**Finding the strain along [001] under uniaxial stress at which ZnCdO2 (P4/mmm) has a desired density**

The aim was to find the strain along [001] under uniaxial stress at which ZnCdO2 (P4/mmm) attained a density of 7.449 g/cm³ within 0.005 g/cm³. Calculations were performed with PBEsol in VASP. Only the settings 0, +1.2, +2.4 and +3.6 % were available for the calculations.

We started at +3.6 % and obtained 7.411 g/cm³. It is known that stretching a crystal usually lowers its density. As the current value was too low, +1.2 % was tried next and yielded 7.478 g/cm³.

A linear estimate from the last two runs placed the target near +2.2 %. The run at +2.4 %, the closest available setting, yielded 7.446 g/cm³. This met the target of 7.449 g/cm³ within the tolerance, completing the search after three runs.